# Finding the number of layers at which ZrS2 (CdI2 type) reaches a target ionisation energy

Which number of layers gives ZrS2 (CdI2 type) an ionisation energy of 6.497 eV? We accept results within 0.007 eV. The calculations use CP2K 2026.2 with LDA. We can only run the calculation at 1, 2, 3 and 5 layers. No other settings are available.

We start at 1 layer. The result is 6.550 eV. We started at an extreme setting. The value there is too high. This leaves settings on one side only. Next comes 2 layers, with a result of 6.514 eV. This is closer, but still short of the target. The next run is at 3 layers, further on. The result is 6.496 eV. This is close enough to 6.497 eV. The search ends after three runs.